Screening of films that contain aluminium for a chosen surface energy

Target: a surface energy of 0.4 J/m², within 0.1 J/m². Candidates: 13 films that contain aluminium. Each is calculated in turn with HSE06 in VASP. Known values of the mean nearest-neighbour distance from earlier calculations are listed for all candidates.

\begin{tabular}{lrrr}
\hline
candidate & crystal structure & film & mean nearest-neighbour distance (Å) \\
\hline
AlGa2As2P(010) & Imm2 & 5.9 Å & 2.39 \\
Al2BAs3(010) & Imm2 & 17.1 Å & 2.22 \\
AlInAs2(11-20) & P3m1 & 4.1 Å & 2.45 \\
Al4Sb2AsP(010) & Cm & 10.4 Å & 2.45 \\
ZnAlAsSe(11-20) & R3m & 8.0 Å & 2.41 \\
AlCdAsSe(11-20) & R3m & 8.2 Å & 2.46 \\
CaAl2O4(010) & P2\_1/m & 9.4 Å & 1.93 \\
NbAlO4(010) & P2\_12\_12 & 9.9 Å & 1.85 \\
InAlN2(010) & Pna2\_1 & 10.0 Å & 1.91 \\
Al2AsP(100) & Pmn2\_1 & 9.8 Å & 2.36 \\
Al3Ga3Sb2As3P(010) & Cm & 12.3 Å & 2.45 \\
AlBPN(11-20) & P3m1 & 9.5 Å & 1.71 \\
AlBN2(11-20) & R3m & 8.5 Å & 1.59 \\
\hline
\end{tabular}

Earlier results for films that contain aluminium show a trend. Those with a larger mean nearest-neighbour distance mostly have a lower surface energy. This guides the choice of candidates. The search starts with CaAl2O4(010). The calculated surface energy is 1.0 J/m². Since the value is too high, AlGa2As2P(010) follows. Its mean nearest-neighbour distance of 2.39 Å is larger. The calculation gives 0.7 J/m². Too high. The next pick is AlCdAsSe(11-20), whose mean nearest-neighbour distance is larger, at 2.46 Å. It gives 0.5 J/m². The tolerance is met. This crystal is the result of the search.